The aim is a density of 8.79 g/cm³ for Pd2SiGe (Pmn2_1), within 0.01 g/cm³, by changing the biaxial strain in the (010) plane. Each setting was calculated with PBEsol, using VASP. One thing to be aware of is that the setting cannot be varied freely. Runs are possible at -3, -2, -1 and 0 % and at no other values.

I started at 0 %, which gives 8.58 g/cm³. The current result is too low, and stretching a crystal usually lowers its density. Putting those two together, the next setting to try was −1 %. It gave 8.65 g/cm³.

Drawing a straight line through the last two results puts the target at roughly −3.0 %. The closest setting I could use is −3 %, and it gives 8.79 g/cm³. That is within the tolerance, so the search stops here.